### Searching crystals of space group P2/m for a chosen longitudinal speed of sound

Among 11 crystals of space group P2/m, we look for a longitudinal speed of sound of 8.11 km/s, within 0.20 km/s. Calculations with PET-MAD-S 1.6 in UPET handle one candidate at a time.

Previous work has computed the volume per atom for each candidate. The table collects these values.

```
candidate   volume per atom (Å³)
Li3AgB4C4                    8.4
HfTiMo2N4                   10.4
MgNbMo2                     16.8
Sc3GaIn2N6                  11.4
ReW3                        15.6
ZrWMo2N4                    10.6
TiCrRu2O8                   10.1
TiTaRe2                     15.7
YSc2InN4                    12.5
Ta5NbV2C8                   10.6
Ti8CN3                      12.5
```

For crystals of space group P2/m, the volume per atom and the longitudinal speed of sound tend to move in opposite directions. Earlier results show that a larger volume per atom mostly means a lower longitudinal speed of sound. The search follows that hint.

1. First up is ZrWMo2N4, with a result of 7.12 km/s.
2. The result falls short. We turn to a crystal with a smaller volume per atom: TiCrRu2O8, at 10.1 Å³. Its result is 8.30 km/s.

That makes this crystal the answer. It took two runs to find it.